The aim of this search is the biaxial strain in the (0001) plane that brings the volume per atom of Zn3Cd2SeS4 (R3m) to 22.783 Å³ within 0.060 Å³. All runs use PET-OMat-S in UPET. Runs are possible only at -3.6, -2.4, -1.2 and 0 %, so the answer has to come from these settings.

At 0 % I get 23.146 Å³. The value so far was too high. Since stretching a crystal usually gives it more volume, I moved to -1.2 %, on the side this points to, and obtained 22.771 Å³. This result lies within the tolerance, and I ended the search at this point.